**Tuning the in-plane stress of TaNbO5 (Pmn2_1) by biaxial strain in the (001) plane**

The target is an in-plane stress of 8.63 GPa for TaNbO5 (Pmn2_1), with a tolerance of 1.00 GPa. The setting varied is the biaxial strain in the (001) plane. Each run uses LDA in VASP 6.6.1. Calculations could be carried out at -3, -1.5, +1.5 and +3 % and at no other settings.

The starting point is +1.5 %. It gives 4.62 GPa.

The result so far is too low. It is known that more stretching needs more tensile stress. The next run therefore uses +3 %. It gives 8.30 GPa. The result is within the tolerance. No further runs are needed.